## Selecting a crystal from crystals that contain silicon by its effective hole mass

The question in this part is which of 11 crystals that contain silicon has an effective hole mass of 0.21 mₑ, within 0.05 mₑ, where the effective hole mass is calculated for one candidate at a time with PBE in FLEUR MaX-R8.1. Before these calculations, the structures of the crystals had been relaxed with a different method, PBEsol.

The following table summarises the minimum direct gap of each candidate as known from earlier calculations.

```
candidate,structure,minimum direct gap (eV)
SiSn3O8,R-3,1.418
Si3CO8,C2/m,3.102
Si3PbC4,P3m1,1.216
TiSi2C3,I-4m2,0.849
SiC,wurtzite,3.978
Si7Ge8Sn,P-4m2,0.314
Si3Ge,P3m1,0.674
ZnSiN2,P3m1,0.782
MgSiAs2,I-42d,1.168
SiGeSn2O8,P2/m,1.505
TiSiC2,R3m,1.397
```

For crystals that contain silicon, earlier results indicate that a larger minimum direct gap usually goes together with a larger effective hole mass. This helped in deciding which candidate to try.

The search begins with SiGeSn2O8, for which the calculation gives 1.35 mₑ.

This is too high, so the next candidate should have a smaller minimum direct gap: Si7Ge8Sn, with a minimum direct gap of 0.314 eV, which gives 0.14 mₑ.

From a linear estimate based on the last two results, the target lies at a minimum direct gap of about 0.383 eV. I therefore chose Si3Ge, the nearest remaining candidate with 0.674 eV, which gives 0.20 mₑ.

That is within the tolerance, which identifies this crystal as the one being searched for.